Using PET-OMAD-S in UPET, we calculate the transverse speed of sound of 14 crystals that contain germanium one at a time until one comes to 2.08 km/s, within 0.10 km/s.

The volume per atom of each candidate is known from earlier calculations and is listed below.

| candidate | structure | volume per atom (Å³) |
|---|---|---|
| SiGeSn2N4 | Pmc2_1 | 13.21 |
| SiGe3O8 | Immm | 9.02 |
| Ca2AgGe | Amm2 | 24.85 |
| TiNbSiGe | Pmmm | 15.54 |
| GeSn2Te2Se | P3m1 | 27.77 |
| CoGe | P2_13 | 11.89 |
| Ge6Te2Se3S | Pm | 22.94 |
| GeSn4Te5 | I4 | 30.02 |
| Mg8Si3Ge | Pm-3m | 21.15 |
| NbW2Si4Ge2 | C2/m | 14.21 |
| Mg2SiGeO6 | R3 | 9.31 |
| PdPtGe | Pm | 14.91 |
| Si7Ge | R3m | 20.32 |
| Si7GeSn2 | R3m | 22.87 |

For crystals that contain germanium, previous results suggest that the transverse speed of sound is mostly lower where the volume per atom is larger. The choice is guided by this.

1. We start with Si7Ge, whose transverse speed of sound comes out as 4.23 km/s.
2. Too high. The next candidate, GeSn4Te5, has a larger volume per atom (30.02 Å³) and gives 1.75 km/s.
3. The linear estimate from the last two results places the target near a volume per atom of 28.73 Å³. The closest remaining candidate is GeSn2Te2Se, at 27.77 Å³, which yields 1.81 km/s.
4. To bring the value up, we pick Ge6Te2Se3S, whose volume per atom of 22.94 Å³ is smaller. This yields 2.04 km/s.

This result is within the tolerance of the target value, so the search stops, having needed four runs.